Selecting among crystals of space group P4/nmm that contain nitrogen a crystal with a chosen product of resistivity and mean free path

The task is to find, among 11 crystals of space group P4/nmm that contain nitrogen, a crystal whose product of resistivity and mean free path is 14.4 ×10⁻¹⁶ Ω m², allowing a deviation of 0.2 ×10⁻¹⁶ Ω m². We calculate the candidates one after another with PBEsol in VASP. Earlier calculations have already given the volume per atom of every candidate. These values are collected in the following table.

```json
[
  {"candidate": "NbRuN", "volume per atom (Å³)": 12.40},
  {"candidate": "MoSbN", "volume per atom (Å³)": 16.62},
  {"candidate": "HfNbN", "volume per atom (Å³)": 13.72},
  {"candidate": "HfTaN", "volume per atom (Å³)": 14.16},
  {"candidate": "TiTaN", "volume per atom (Å³)": 12.44},
  {"candidate": "RuMoN", "volume per atom (Å³)": 11.65},
  {"candidate": "TaNbN", "volume per atom (Å³)": 12.85},
  {"candidate": "TaRuN", "volume per atom (Å³)": 11.79},
  {"candidate": "ZrWN", "volume per atom (Å³)": 14.20},
  {"candidate": "TiWN", "volume per atom (Å³)": 11.73},
  {"candidate": "VWN", "volume per atom (Å³)": 10.91}
]
```

For crystals of space group P4/nmm that contain nitrogen, earlier results suggest a simple rule: where the volume per atom is larger, the product of resistivity and mean free path is mostly larger as well. We let this rule guide the search.

For the first run we choose TaRuN, and obtain 8.7 ×10⁻¹⁶ Ω m².

Since the value is too low, the next candidate should have a larger volume per atom. We take TiTaN (12.44 Å³) and find 14.3 ×10⁻¹⁶ Ω m².

This is the crystal we were looking for, and the search ends here after two runs.